The aim is a uniaxial stress of 1.35 GPa for BaSi2 (CdI2 type), within 0.10 GPa, and the strain along [0001] under uniaxial stress needed for it is determined by calculation (PBEsol, SIESTA 5.4.2). Runs are possible at -2.4, -1.2, +1.2 and +2.4 % and at no other settings.

A first run was made at −2.4 %, giving −1.41 GPa.
With the value so far being too low, the search is moved towards +1.2 %, because more stretching needs more tensile stress. This run gives 0.68 GPa.
The linear estimate based on the last two runs is about +2.4 %. Since +2.4 % is the nearest available setting, it was chosen, giving 1.35 GPa.
As the target is reached within the tolerance, the search is stopped. Three runs were made in all.